Using PET-OMAD-S in UPET, candidates from 11 crystals of space group Pm-3m that contain arsenic are calculated one after another until one has a transverse speed of sound of 1.923 km/s, within 0.060 km/s. Known mean nearest-neighbour distance of the candidates, from earlier calculations, is listed below.

```json
[
  {"candidate": "Zr4AsN3", "mean nearest-neighbour distance (Å)": 2.412},
  {"candidate": "Sn4Sb3As", "mean nearest-neighbour distance (Å)": 3.001},
  {"candidate": "Sc4Sb3As", "mean nearest-neighbour distance (Å)": 2.859},
  {"candidate": "La4As3P", "mean nearest-neighbour distance (Å)": 3.055},
  {"candidate": "Y4Bi3As", "mean nearest-neighbour distance (Å)": 3.063},
  {"candidate": "La4AsP3", "mean nearest-neighbour distance (Å)": 3.019},
  {"candidate": "Y4BiAs3", "mean nearest-neighbour distance (Å)": 2.945},
  {"candidate": "As", "mean nearest-neighbour distance (Å)": 2.694},
  {"candidate": "Sn4AsP3", "mean nearest-neighbour distance (Å)": 2.782},
  {"candidate": "Y4AsP3", "mean nearest-neighbour distance (Å)": 2.821},
  {"candidate": "LaSc3As4", "mean nearest-neighbour distance (Å)": 2.823}
]
```

Earlier results show a pattern for crystals of space group Pm-3m that contain arsenic. Those with a larger mean nearest-neighbour distance mostly have a lower transverse speed of sound, which guides the next pick.

First: La4As3P, with a transverse speed of sound of 1.706 km/s. That is too low, so a crystal with a smaller mean nearest-neighbour distance is next: Sn4Sb3As, at 3.001 Å. It gives 1.950 km/s. This is the crystal the search was for, and no further candidate is checked.